Among 13 crystals that contain sulfur, one is sought whose formation energy equals −0.649 eV/atom within 0.050 eV/atom. The candidates are calculated one after the other with PBE in Quantum ESPRESSO.

The values of volume per atom from earlier calculations are collected in the following table.

```
candidate,structure,volume per atom (Å³)
Mg2Sn2PbS5,I4/mmm,23.064
Li4SO,P-43m,17.320
Sn3S2,P2_1/m,27.094
ZnCdSeS,R3m,24.770
Zr3S,P6_322,21.759
ZnHg2Se2S,Cm,26.861
Ba3MgS4,Pm-3m,30.537
Cs2Zn3SN2,P6/mmm,30.796
Zn2SeS,F-43m,21.806
Cd5Te2S3,R3m,29.885
MgSO,R3,13.810
Sc2GaInS6,R3,21.081
Cd2SeS,Cm,27.955
```

Among crystals that contain sulfur, a larger volume per atom has in earlier results mostly gone with a higher formation energy, and the search is guided accordingly. Starting with Zn2SeS, the calculated formation energy is −0.747 eV/atom. As the value falls short of the target, the next candidate should have a larger volume per atom. This is Mg2Sn2PbS5, at 23.064 Å³, which gives −0.781 eV/atom. For Mg2Sn2PbS5, the result moved in the wrong direction, which shows that the volume per atom is not the sole guide. The search is continued. To raise the result, the search moves to a larger volume per atom: ZnCdSeS, with 24.770 Å³, gives −0.680 eV/atom. This crystal therefore satisfies the condition, and the search ends after three runs.